### A search through films with (100) faces for a specific net spin moment per atom

Out of 13 films with (100) faces, the goal is one with a net spin moment per atom of 0.70 μB, within 0.05 μB. Candidates are calculated one after another with LDA in SIESTA 5.4.2.

For each candidate, the density of states near the Fermi level is known from earlier work. The table lists them.

```json
[
  {"candidate": "HfFe2Ni2W(100)", "crystal structure": "–", "film": "8 Å, Fe at the surface", "DOS within 0.2 eV of the Fermi level (states/eV per atom)": 1.139},
  {"candidate": "Fe2CoNi2Pt(100)", "crystal structure": "–", "film": "12 Å, Pt at the surface", "DOS within 0.2 eV of the Fermi level (states/eV per atom)": 1.202},
  {"candidate": "HfCo2Ni2W(100)", "crystal structure": "–", "film": "8 Å, Co at the surface", "DOS within 0.2 eV of the Fermi level (states/eV per atom)": 1.045},
  {"candidate": "TiRuO4(100)", "crystal structure": "Cmmm", "film": "6.5 Å", "DOS within 0.2 eV of the Fermi level (states/eV per atom)": 0.654},
  {"candidate": "LiFe2AgAs2(100)", "crystal structure": "–", "film": "8 Å, Ag at the surface", "DOS within 0.2 eV of the Fermi level (states/eV per atom)": 0.770},
  {"candidate": "Ni6Pt(100)", "crystal structure": "C2/m", "film": "14.9 Å", "DOS within 0.2 eV of the Fermi level (states/eV per atom)": 1.700},
  {"candidate": "LiCdFe2As2(100)", "crystal structure": "–", "film": "8 Å, Cd at the surface", "DOS within 0.2 eV of the Fermi level (states/eV per atom)": 0.697},
  {"candidate": "LiFeAs(100)", "crystal structure": "–", "film": "8 Å, Li at the surface", "DOS within 0.2 eV of the Fermi level (states/eV per atom)": 0.704},
  {"candidate": "NaLiFe2As2(100)", "crystal structure": "–", "film": "8 Å, Na at the surface", "DOS within 0.2 eV of the Fermi level (states/eV per atom)": 0.632},
  {"candidate": "Fe2CoNi2Rh(100)", "crystal structure": "–", "film": "12 Å, Rh at the surface", "DOS within 0.2 eV of the Fermi level (states/eV per atom)": 1.385},
  {"candidate": "Ni3PdPt(100)", "crystal structure": "–", "film": "8 Å, Pd at the surface", "DOS within 0.2 eV of the Fermi level (states/eV per atom)": 1.569},
  {"candidate": "FeCoNi(100)", "crystal structure": "C2/m", "film": "5.9 Å", "DOS within 0.2 eV of the Fermi level (states/eV per atom)": 1.418},
  {"candidate": "CoNi2Pd3(100)", "crystal structure": "C2/m", "film": "6.4 Å", "DOS within 0.2 eV of the Fermi level (states/eV per atom)": 1.389}
]
```

Earlier results for films with (100) faces show that those with a higher density of states near the Fermi level mostly have a larger net spin moment per atom. That is a useful guide when choosing the next candidate. For FeCoNi(100), the first one tried, the net spin moment per atom is 1.38 μB. That is too high, so the next candidate should have a lower density of states near the Fermi level: LiFe2AgAs2(100), with 0.770 states/eV per atom. It gives 0.48 μB. The linear estimate through the last two runs is a density of states near the Fermi level near 0.928 states/eV per atom. The best match left is HfCo2Ni2W(100), with 1.045 states/eV per atom, giving 0.00 μB. So HfCo2Ni2W(100) didn't follow the trend. Its result is further off, and the density of states near the Fermi level is evidently not all that counts. We are below the target, so I chose CoNi2Pd3(100), which has a higher density of states near the Fermi level (1.389 states/eV per atom). The calculation gives 0.73 μB. The answer is CoNi2Pd3(100), with 0.73 μB, found after four runs.